We sought the thickness of a film with (100) faces at which the minimum direct gap of SiGeN2O (P2_1) reaches 4.362 eV, within 0.020 eV, using HSE06@PBE calculations in GPAW. All calculations were performed on structures relaxed beforehand with PBE. Within this study, runs can be made at 4.8, 9.7, 14.5 and 19.3 Å and at no other setting.

We started at 9.7 Å, which gives 4.274 eV. This is too low. Since one run does not show which direction to take, a second run was made at 19.3 Å, giving 4.410 eV. Bracketed between 9.7 Å and 19.3 Å, the target was approached with a run at 14.5 Å, which gives 4.370 eV. No further settings were tried, as this value falls within the tolerance. The search thus required three runs.